This part looks for a crystal among 10 crystals of space group Im-3 whose formation energy is -0.358 eV/atom, with a tolerance of 0.010 eV/atom. Candidates are calculated one after the other with PBE, using the unnamed code. The mean nearest-neighbour distance of each candidate is already known from earlier calculations and is listed in the table below.

```
candidate  mean nearest-neighbour distance (Å)
CoSb3                                     2.54
LaOs4Sb12                                 2.70
NiSb3                                     2.59
RhSb3                                     2.65
YOs4Sb12                                  2.70
EuOs4Sb12                                 2.71
LaOs4P12                                  2.38
LaOs4Bi12                                 2.80
FeSb3                                     2.55
SrOs4Sb12                                 2.71
```

Previous results for crystals of space group Im-3 indicate that the formation energy is mostly higher where the mean nearest-neighbour distance is larger. This relation guided the search. The first candidate is NiSb3, and its formation energy comes out as -0.136 eV/atom. The value is too high. The next choice is therefore CoSb3, which has a smaller mean nearest-neighbour distance of 2.54 Å, and its result is -0.175 eV/atom. The result lies above the target, so LaOs4P12 is tried next, as its mean nearest-neighbour distance is smaller (2.38 Å). It gives -0.645 eV/atom. At this point the search has to end. The results so far, read together with the rule we followed, point to a mean nearest-neighbour distance somewhere between 2.38 Å and 2.54 Å, but there is no candidate left to try in that interval. Of the three runs, the one for CoSb3 came nearest, giving -0.175 eV/atom.